# Which of the crystals that contain zinc has the required minimum direct gap

The problem is to find which of 10 crystals that contain zinc has a minimum direct gap of 4.22 eV, within 0.05 eV. The minimum direct gap is calculated with PBEsol in the unnamed plane-wave code, for one candidate at a time. The table below lists the formation energy of the candidates, as obtained in earlier calculations.

| candidate | formation energy (eV/atom) |
|---|---|
| CaZnSi2O6 (C2/c) | −2.6929 |
| Zn3CdTe3Se (P3m1) | −0.4109 |
| Zr2ZnPbS6 (Pmm2) | −1.0262 |
| Zn2HgTe3 (P1) | −0.2029 |
| Mg3Zn2CdO6 (P31m) | −1.9850 |
| Zn3CdTe4 (P6_3mc) | −0.3855 |
| MgZn4O5 (R3m) | −1.6964 |
| Zn4PbSe5 (R3m) | −0.5566 |
| ZnCdSeS (Pmm2) | −0.6558 |
| Zn3HgS4 (P3m1) | −0.6456 |

For crystals that contain zinc, earlier results indicate that the minimum direct gap is mostly smaller where the formation energy is higher. The choice of candidate is guided accordingly.

Starting with Zn2HgTe3, we obtain 0.31 eV. As the result is too low, we proceed to CaZnSi2O6, whose formation energy of −2.6929 eV/atom is lower. The calculation gives 4.24 eV. The result matches the target of 4.22 eV within the tolerance, so this is the crystal we were looking for.